# ZrHf2Cr3N6 (Amm2): finding the pressure that gives the wanted density

I looked for the pressure that gives ZrHf2Cr3N6 (Amm2) a density of 9.33 g/cm³, allowing 0.02 g/cm³ either way. The calculations use SevenNet-0 in SevenNet. The available runs cover 0, 4, 8 and 12 GPa and nothing in between.

I start at 0 GPa and get 9.05 g/cm³.

With the value too low, I used what is known from physics: pressure raises the density. That pointed me to 8 GPa, and the run gave 9.34 g/cm³.

That is close enough, so no further runs were needed.